The aim is to find the thickness of a film with (110) faces at which the density of states near the Fermi level of Mo (bcc) reaches 1.03 states/eV per atom within 0.02 states/eV per atom. Each run uses LDA in GPAW. The structures were not relaxed with the method used here but with r2SCAN. Only the settings 6.6, 11.1, 15.5 and 19.9 Å are available for calculation.

Starting at 11.1 Å, the result is 0.82 states/eV per atom. Too low a value results. A second run at 19.9 Å is made to find the direction and gives 0.73 states/eV per atom. The direction was wrong. The run at 6.6 Å on the other side gives 1.03 states/eV per atom. This is within the tolerance. The search is complete.

The table below lists all runs described above in the order in which they were made.

```
thickness (Å),DOS within 0.2 eV of the Fermi level (states/eV per atom)
11.1,0.82
19.9,0.73
6.6,1.03
```